One by one, 9 crystals of space group Pm are calculated with HSE06@PBE in GPAW 26.7.0, with the goal of finding a band gap of 1.324 eV within 0.200 eV. The geometries were taken from an earlier relaxation with r2SCAN. For every candidate, the mean atomic mass is known in advance and is given in the following table.

```
candidate        mean atomic mass (u)
MgZn2HgS4                          60
LiAuH2S2                           45
ZnAl2SiN4                          25
Si5GeN8                            23
Zn2SeS                             60
Na2AsPH8O10                        15
Zn6WMoN8                           49
Al2Ga4As3P3                        54
Mg2Zn2Cd4Te5Se3                    94
```

Within crystals of space group Pm, earlier results link a higher mean atomic mass to a smaller band gap in most cases, which offers a guide for the search.

Starting with Si5GeN8, we obtain a band gap of 5.633 eV. As the value is too high, the next candidate should have a higher mean atomic mass. For Mg2Zn2Cd4Te5Se3, with 94 u, the calculation gives 1.443 eV. This crystal is therefore the one being looked for, and the search stops.